Which biaxial strain in the (001) plane yields a volume per atom of 13.340 Å³ (within 0.030 Å³) for Co3PtSi3Ge (Pm)? We answer with PBE calculations in the unnamed code. The set of possible settings consists of -1.2, 0, +1.2 and +2.4 % and nothing in between.

The search begins at 0 %, which gives 13.006 Å³. The current result is too low. We use the fact that stretching a crystal usually gives it more volume and choose +1.2 % as the next setting. This run gives 13.176 Å³. The linear estimate from the last two runs points to about +2.4 %. We run at +2.4 %, the closest available setting, and obtain 13.342 Å³. This matches the target 13.340 Å³ within the tolerance, so no further run is needed. The search uses three runs.